### Tuning Si3GeO8 (C2) to a target volume per atom by way of the biaxial strain in the (100) plane

This search looks for the biaxial strain in the (100) plane that brings the volume per atom of Si3GeO8 (C2) to 13.86 Å³, within 0.05 Å³, using PET-OMat-S+D3(BJ) in UPET. Calculations are available at -2, -1, 0, +1 and +2 % and at no other settings.

First run at −2 % gives 13.50 Å³. Next run: 0 %, chosen because the value is too low and stretching a crystal usually gives it more volume. It gives 13.98 Å³. The results at −2 % and 0 % bracket the target. A run at −1 %, in between, gives 13.75 Å³. Search ends without a match. 13.86 Å³ lies between the results of the neighbours −1 % and 0 %, yet both miss the tolerance. −1 % comes closest at 13.75 Å³, and linear interpolation puts the target near −0.5 %.

Full run list, in order:

```
strain (%)  volume per atom (Å³)
−2                         13.50
0                          13.98
−1                         13.75
```